# Which of the crystals of space group C2/m has the maximum zone-centre phonon frequency without LO shift we want?

I look among 15 crystals of space group C2/m for one with a maximum zone-centre phonon frequency without LO shift of 808.6 cm⁻¹, within 20.0 cm⁻¹. Each candidate is calculated separately with MACE-MPA-0 in MACE 0.3.16. For each candidate I already have the mean atomic mass, shown in the table below.

```
candidate	mean atomic mass (u)
TaNbAl6	54
Nb3Mo4	95
Co2Cu	60
Ta2Co3RhRu2	105
Cd2Sn3O8	55
Co4IrSi10	47
Mn3CrO8	29
ZrTaCo4Si4	62
Sr2HfRuO6	55
MgZn2Cd2Te5	102
SrCaNi4As4	66
Ni2Au	105
Hf3WO8	71
Al2FeB6	19
Li7InO4	19
```

In earlier results for crystals of space group C2/m, the mean atomic mass and the maximum zone-centre phonon frequency without LO shift mostly move in opposite directions: a higher mean atomic mass usually means a lower maximum zone-centre phonon frequency without LO shift. I let this guide the search. My first calculation is for ZrTaCo4Si4, which gives 492.5 cm⁻¹. Too low. The next candidate should have a lower mean atomic mass, so I pick Al2FeB6 (19 u), which gives 790.8 cm⁻¹. So this crystal is the one I wanted, and I stop here.